To find the biaxial strain in the (001) plane that gives Al2Os (I4/mmm) a minimum direct gap of 1.87 eV (within 0.01 eV), I ran a series of G0W0@PBE calculations in VASP. All structures used here come from an earlier relaxation with PBE. Of all the settings one might want, only -1.6, -0.8, 0, +0.8 and +1.6 % can actually be computed.

The first calculation is at +1.6 % and yields 1.63 eV. At an end of the range, the first value was too low. There is nothing further out to try, so the search steps inward to +0.8 %, where the value is 1.69 eV. Fitting a straight line to the last two runs gives roughly −1.60 %. Taking the nearest available setting, −1.6 %, the result is 1.87 eV. That falls within the tolerance around the target, which ends the search.